Picking one of the crystals that contain carbon by its mean nearest-neighbour distance

Which crystal should we pick? The candidates are 12 crystals that contain carbon. The goal is a mean nearest-neighbour distance of 2.199 Å, within 0.020 Å. We compute the mean nearest-neighbour distance of each candidate separately, with PBE in Quantum ESPRESSO.

We already know the mean atomic mass for every candidate. Here it is:

| candidate | structure | mean atomic mass (u) |
|---|---|---|
| Ru4Ge3C | R3 | 79.27 |
| NbSiC2 | R3m | 36.25 |
| NbC | WC type | 52.46 |
| Ti2Nb2CN | Pm | 51.26 |
| Nb6SiC2N3 | Amm2 | 54.30 |
| TiC | P6_3mc | 29.94 |
| TaNbWC3 | P-6 | 82.29 |
| WSiC2 | P-4m2 | 58.99 |
| Si7C | P-43m | 26.08 |
| Y2C | R-3m | 63.27 |
| Cu4SiCO6 | C2 | 32.52 |
| GePb2C | R3m | 124.76 |

In earlier results for crystals that contain carbon, mean atomic mass and mean nearest-neighbour distance mostly rise together. So we pick candidates by their mean atomic mass. First up: TiC. We get a mean nearest-neighbour distance of 2.039 Å. Since the value is too low, a crystal with a higher mean atomic mass is chosen next. This is Ti2Nb2CN, with 51.26 u, and it gives 2.121 Å. Fit a straight line to the last two points. The target falls at a mean atomic mass of roughly 71.54 u. We pick Ru4Ge3C (79.27 u), the nearest one left. We get 2.190 Å. This crystal is the one we were looking for.